### Finding the biaxial strain in the (110) plane that gives MnFeNi6 (P4/mmm) a chosen density

The aim is to find the biaxial strain in the (110) plane at which MnFeNi6 (P4/mmm) has a density of 8.90 g/cm³, to within 0.03 g/cm³. Each trial setting is calculated with PET-OMat-S using UPET. Runs are available at -2.4, -1.2, 0, +1.2 and +2.4 % and at no other settings.

Starting at +2.4 %, we get a result of 8.33 g/cm³. The value obtained so far is too low. Since stretching a crystal usually lowers its density, the next run uses 0 %, which gives 8.62 g/cm³.

From the last two results, a linear estimate places the target at roughly −2.3 %. The run at −2.4 %, the nearest available setting, yields 8.91 g/cm³. With this result inside the tolerance, we stop after three runs.

The following table gathers the runs described above, kept in the order in which they were done.

| strain (%) | density (g/cm³) |
|---|---|
| 2.4 | 8.33 |
| 0 | 8.62 |
| −2.4 | 8.91 |